We're looking among 12 crystals of space group P3m1 that contain palladium for one with a mean nearest-neighbour distance of 2.679 Å, to within 0.020 Å. We work through them one by one, using PBEsol in VASP 6.6.1.

We already have the mean atomic mass for every candidate, listed below.

| candidate | mean atomic mass (u) |
|---|---|
| Fe2Co5Pd3 | 73 |
| FeCoPd | 74 |
| InPd | 111 |
| CuAgPdBi | 122 |
| CsRbPdC2 | 70 |
| CoNiPdSi6 | 44 |
| In3Au2Pd | 141 |
| InAuPd2 | 131 |
| NiPdSi | 64 |
| NiAuPdSb | 121 |
| Pd3Pt2Si3Ge2 | 94 |
| In7Pd2Sn3 | 114 |

In crystals of space group P3m1 that contain palladium, the trend from earlier results is that the mean nearest-neighbour distance is mostly larger where the mean atomic mass is higher. We'll let that guide the choice.

We start with NiAuPdSb, and its mean nearest-neighbour distance comes out at 2.588 Å. This is too low. A crystal with a higher mean atomic mass is next. This is InAuPd2, with a mean atomic mass of 131 u. It gives 2.745 Å. A linear estimate from the last two runs points to a mean atomic mass of around 127 u. So next is CuAgPdBi, at 122 u, and the result is 2.695 Å. So this is the crystal we were looking for.